Calculations with r2SCAN in VASP 6.6.1 determine the pressure at which the density of CaC2 (I4/mmm) comes to 2.53 g/cm³, within 0.03 g/cm³. Calculations are available only at 0, 5, 10, 15 and 20 GPa.

Starting at 0 GPa gives 2.22 g/cm³.

The current value is too low. It is known that pressure raises the density, so the search moves to 10 GPa and obtains 2.52 g/cm³. The result is within the tolerance, so the search stops here, after two runs.